This entry searches 9 crystals of space group P3m1 for a band gap of 0.60 eV within 0.03 eV, calculating one candidate at a time by WC+SOC in GPAW. Before these calculations I relaxed the crystal structures with a different method, PBEsol. Each candidate's mean atomic mass is given below. These values are known before the search starts.

```
candidate    mean atomic mass (u)
Ga6SbAs5                    76.23
MgZn2Cd3Te6                104.82
Ga3SbAs2                    80.13
Ga3As2N                     62.17
Ga2AsP                      61.34
GaInP2                      61.62
Ga6As5N                     67.25
Ga3As2P                     65.00
Al2AsP                      39.96
```

Earlier results for crystals of space group P3m1 show that those with a higher mean atomic mass mostly have a smaller band gap, and I use this to guide the choice.

1. Ga3As2N comes first and gives 0.00 eV.
2. The value falls short of the target. Next comes Al2AsP, with a lower mean atomic mass of 39.96 u, and it gives 1.51 eV.
3. Too high. I therefore pick GaInP2, whose mean atomic mass is higher at 61.62 u, and obtain 0.58 eV.

This is the crystal I was looking for.